## The search for a specified mean nearest-neighbour distance among crystals with the rock-salt structure

We look among 11 crystals with the rock-salt structure for one with a mean nearest-neighbour distance of 3.1465 Å, within 0.0400 Å. The candidates are calculated one after the other with PW91, using GPAW. The mean atomic mass is already known for every candidate and is listed in the table below.

| candidate | mean atomic mass (u) |
|---|---|
| NaF | 21.0 |
| ZnO | 40.7 |
| ScN | 29.5 |
| TaC | 96.5 |
| AlN | 20.5 |
| NiSb | 90.2 |
| NaI | 74.9 |
| SnSb | 120.2 |
| ZrB | 51.0 |
| NbC | 52.5 |
| PbTe | 167.4 |

For crystals with the rock-salt structure, previous results indicate that the mean nearest-neighbour distance is mostly larger where the mean atomic mass is higher. The search makes use of this when choosing the next crystal.

For the first candidate, NiSb, the mean nearest-neighbour distance comes out at 2.6290 Å. That is too low, so the next candidate is a crystal with a higher mean atomic mass: SnSb, whose mean atomic mass is 120.2 u. It gives 3.0877 Å. Since the value falls short of the target, the next candidate should have a higher mean atomic mass. This is PbTe, at 167.4 u, which yields 3.2734 Å. At this point the search stops. To fit, a crystal would need a mean atomic mass somewhere between 120.2 u and 167.4 u, as the rule behind the search and the values obtained so far suggest. None of the untried candidates has a mean atomic mass in that interval. The nearest value was 3.0877 Å, for SnSb.